We search 12 crystals that contain strontium for one with a Debye temperature of 361.39 K, within 7.00 K. Each candidate is calculated separately with PBEsol in VASP.

The table lists the volume per atom of each candidate from earlier calculations.

```
candidate,volume per atom (Å³)
Sr4H4Br3Cl (I4mm),20.42
KSrCO3F (P-6m2),15.94
SrAlSn (P6_3/mmc),27.69
Sr2HfSnO6 (C2/m),13.35
BaSrIN (R3m),28.50
Sr3SeO2 (P-3m1),20.63
SrMoS4 (I4_1/a),25.11
SrCd2P2 (P-3m1),23.18
Na2SrCdSb2 (Pmc2_1),28.77
Na4SrSe2I2 (P4/mmm),34.86
Sr2IN (R-3m),26.17
NaSrAs (half-Heusler),30.40
```

Earlier results show a trend for crystals that contain strontium. A larger volume per atom usually comes with a lower Debye temperature. We choose candidates with this in mind.

The first candidate is SrMoS4. Its Debye temperature comes out as 199.31 K. Since the result is too low, the next candidate has a smaller volume per atom: Sr2HfSnO6, at 13.35 Å³, giving 474.28 K. From the last two results, a straight line gives about 18.18 Å³ for the volume per atom. We take KSrCO3F (15.94 Å³) and get 360.10 K. This crystal is the one we were looking for.